Searching crystals that contain iridium for a given density of states near the Fermi level

The aim is to find, among 8 crystals that contain iridium, a crystal with a density of states near the Fermi level of 1.688 states/eV per atom within 0.050 states/eV per atom. Candidates are calculated one after another with PBEsol in Quantum ESPRESSO 7.5.

Already available for all candidates is the mean atomic mass, shown in the table.

| candidate | structure | mean atomic mass (u) |
|---|---|---|
| CuIr | WC type | 128 |
| Al5Rh4Ir | P4/m | 74 |
| AuIr | CsCl type | 195 |
| NiPtIr6 | P-6m2 | 176 |
| CdIrSi3 | I4mm | 78 |
| Al3CoIr4 | P3m1 | 114 |
| Al2CuIrRu2 | P4/mmm | 85 |
| Co5IrW2 | Amm2 | 107 |

For crystals that contain iridium, earlier results suggest that the mean atomic mass and the density of states near the Fermi level tend to rise together. Candidates with a higher mean atomic mass are therefore expected to have a higher density of states near the Fermi level. Calculating Al2CuIrRu2 first gives a density of states near the Fermi level of 0.975 states/eV per atom. This is too low, so a crystal with a higher mean atomic mass is tried next: CuIr, whose mean atomic mass is 128 u. It gives 1.184 states/eV per atom. To bring the value up, the search moves to a higher mean atomic mass. With 176 u, NiPtIr6 is chosen, and it gives 1.711 states/eV per atom. This crystal is the one that was looked for, and the search ends here.